The volume per atom of GaIn3N4 (Cm) as a function of biaxial strain in the (001) plane

Using PBE in the unnamed code, we look for the biaxial strain in the (001) plane at which GaIn3N4 (Cm) reaches a volume per atom of 15.103 Å³, allowing a deviation of 0.040 Å³. It is worth keeping in mind that the runs are limited to a fixed set of settings, namely -2.4, -1.2, 0, +1.2 and +2.4 %.

A first calculation at 0 % yields 14.932 Å³. Our current result is too low. We know from physics that stretching a crystal usually gives it more volume. This points to +2.4 % as the next setting, and the calculation gives 15.326 Å³. A straight line through the last two runs reaches the target at about +1.0 %. The nearest setting available is +1.2 %, which gives 15.130 Å³. Since this lies within the tolerance, no further runs are needed. In total the search took three runs.

For reference, the runs described in this section are gathered below, listed in the order in which they were performed.

| strain (%) | volume per atom (Å³) |
|---|---|
| 0 | 14.932 |
| 2.4 | 15.326 |
| 1.2 | 15.130 |